The question is which of 14 crystals of space group I4/mmm has a shear modulus of 21 GPa, within 4 GPa. I calculated candidates one at a time using MACE-MPA-0 in MACE. I collected the volume per atom of the candidates from earlier calculations in this table:

| candidate | volume per atom (Å³) |
|---|---|
| CsTi2P2 | 25.972 |
| FeCo4 | 11.215 |
| Co3Ag | 12.717 |
| Zr3NbO8 | 11.194 |
| ThCr2Ge2 | 18.348 |
| ZrHf2CN2 | 12.017 |
| MgCd2N2 | 15.246 |
| BaBe2As2 | 20.382 |
| ZrTi2Si2 | 16.561 |
| Al2Fe | 12.433 |
| CsMn2B2 | 19.170 |
| SrMnSn2 | 28.620 |
| Zr2Hf3N5 | 11.895 |
| Ba2Hf2S5O | 22.994 |

In earlier results for crystals of space group I4/mmm, the shear modulus is mostly lower when the volume per atom is larger. This trend guides the choice. First candidate: ThCr2Ge2, with 28 GPa. Since the result is above the target, I picked CsMn2B2, with a larger volume per atom of 19.170 Å³. Its result is 26 GPa. Too high. I moved to BaBe2As2, whose volume per atom is larger at 20.382 Å³, and got 33 GPa. The result for BaBe2As2 moved away from the target, against the rule of thumb, so volume per atom is not all that counts. I continued the search. Since the result is above the target, I picked Ba2Hf2S5O, with a larger volume per atom of 22.994 Å³. Its result is 41 GPa. Ba2Hf2S5O did not follow the rule of thumb and moved away from the target, so volume per atom alone does not decide it. The search goes on. To bring the value down I chose CsTi2P2, with a larger volume per atom (25.972 Å³). It gives 17 GPa. The result for CsTi2P2 is 17 GPa, close enough to 21 GPa. Done after five runs.